We seek, among 13 crystals of two elements, a crystal whose density equals 12.15 g/cm³ to within 0.40 g/cm³, calculating the density of each candidate in turn with GPAW using PBEsol. The mean atomic mass of every candidate is already known and is listed in the following table.

```json
[
  {"candidate": "Si3C", "structure": "Pmn2_1", "mean atomic mass (u)": 24},
  {"candidate": "SiO2", "structure": "rutile", "mean atomic mass (u)": 20},
  {"candidate": "MgH2", "structure": "Imma", "mean atomic mass (u)": 9},
  {"candidate": "CdAu", "structure": "NiAs type", "mean atomic mass (u)": 155},
  {"candidate": "YSe", "structure": "wurtzite", "mean atomic mass (u)": 84},
  {"candidate": "ScPt", "structure": "CsCl type", "mean atomic mass (u)": 120},
  {"candidate": "Mn3Ir", "structure": "P6_3/mmc", "mean atomic mass (u)": 89},
  {"candidate": "Cs2Se3", "structure": "Cmc2_1", "mean atomic mass (u)": 101},
  {"candidate": "Ta3Re7", "structure": "P3m1", "mean atomic mass (u)": 185},
  {"candidate": "Al9Pt2", "structure": "P2_1/c", "mean atomic mass (u)": 58},
  {"candidate": "Bi3Sb", "structure": "R3m", "mean atomic mass (u)": 187},
  {"candidate": "CuBi", "structure": "rock salt", "mean atomic mass (u)": 136},
  {"candidate": "Al3Sn", "structure": "P6_3/mmc", "mean atomic mass (u)": 50}
]
```

Since earlier results for crystals of two elements show that those with a higher mean atomic mass mostly have a higher density, the mean atomic mass of each candidate offered a guide to where its density would lie. The first candidate is Ta3Re7, whose density comes out as 19.71 g/cm³. Because the last value is too high, Cs2Se3 is chosen next for its lower mean atomic mass of 101 u, yielding 4.67 g/cm³. A straight line through the last two points indicates a mean atomic mass of about 143 u, and CuBi, whose mean atomic mass of 136 u is the nearest among the rest, returns 10.74 g/cm³. Joining the last two results by a straight line suggests a mean atomic mass near 144 u. The nearest remaining candidate is CdAu, with 155 u, for which the result is 11.87 g/cm³. This value matches the target of 12.15 g/cm³ within the tolerance, so this crystal is the one sought.